### Finding the biaxial strain in the (001) plane at which Fe8Co5Pd3 (Cmm2) reaches a target volume per atom

Question: at which biaxial strain in the (001) plane does the volume per atom of Fe8Co5Pd3 (Cmm2) reach 12.9 Å³, within 0.1 Å³? Calculations with PET-OMat-S in UPET 0.3.1 answer it. Runs are possible only at -3, -1.5, 0, +1.5 and +3 %.

The first run, at 0 %, gives 12.5 Å³. The current result is too low. It is known that stretching a crystal usually gives it more volume. This points to +1.5 %, which gives 12.7 Å³.

A straight line through the last two runs reaches the target near +3.0 %. The nearest available setting is +3 %, which gives 12.9 Å³. The result is close enough to the target of 12.9 Å³. The search stops here.